Among 8 crystals that contain oxygen, we want one whose volume per atom comes to 12.1 Å³, within 0.1 Å³. Calculations run one candidate at a time with rSCAN in VASP 6.6.1.

The mean atomic mass of each candidate is known beforehand and is shown below.

```
candidate   structure  mean atomic mass (u)
LaLuO3           P3m1                    72
CdO         rock salt                    64
TiWO4           I-4m2                    49
Ba2NaIO6        Fm-3m                    52
LiTaNbAgO6         R3                    48
HfPbO3           P4mm                    87
VO2F           P4/mmm                    25
Al4CdO7          C2/c                    28
```

Among crystals that contain oxygen, a higher mean atomic mass has mostly gone with a larger volume per atom in earlier results. We use that to guide the choice.

We start with LaLuO3, which gives a volume per atom of 14.4 Å³. The value lies above the target, and Al4CdO7, whose mean atomic mass of 28 u is lower, is tried next. The result is 12.1 Å³. This is the crystal we were looking for, so the search stops here.